We want to find, among 12 crystals of three elements, one with a maximum zone-centre phonon frequency without LO shift of 326 cm⁻¹ give or take 20 cm⁻¹. Each candidate is calculated in turn using the unnamed plane-wave code with LDA.

Here is the volume per atom for each candidate, as found in earlier calculations.

```json
[
  {"candidate": "InAgO2", "structure": "P3m1", "volume per atom (Å³)": 15.4},
  {"candidate": "Mg4Bi2Se", "structure": "P4/mmm", "volume per atom (Å³)": 27.0},
  {"candidate": "Ta2VN3", "structure": "R32", "volume per atom (Å³)": 9.8},
  {"candidate": "MnNiS2", "structure": "R-3m", "volume per atom (Å³)": 13.1},
  {"candidate": "Si3GeC2", "structure": "I-4m2", "volume per atom (Å³)": 13.3},
  {"candidate": "Hg2AsI", "structure": "R3m", "volume per atom (Å³)": 31.7},
  {"candidate": "GaAgO2", "structure": "P3m1", "volume per atom (Å³)": 12.6},
  {"candidate": "Ti2CuRu", "structure": "P2_1/m", "volume per atom (Å³)": 13.9},
  {"candidate": "YTaC2", "structure": "R-3m", "volume per atom (Å³)": 12.6},
  {"candidate": "In3AsP2", "structure": "P3m1", "volume per atom (Å³)": 25.6},
  {"candidate": "Na2MgHg", "structure": "P6_3/mmc", "volume per atom (Å³)": 24.6},
  {"candidate": "AlAgO2", "structure": "P3m1", "volume per atom (Å³)": 11.8}
]
```

In earlier results for crystals of three elements, the maximum zone-centre phonon frequency without LO shift was mostly lower where the volume per atom was larger. We use that to pick the next candidate. To begin, we calculate GaAgO2 and obtain 745 cm⁻¹. The result is above the target. Next is In3AsP2, whose volume per atom is larger at 25.6 Å³, and it comes out at 328 cm⁻¹. That matches 326 cm⁻¹ within the tolerance, so this crystal is the one, found after two runs.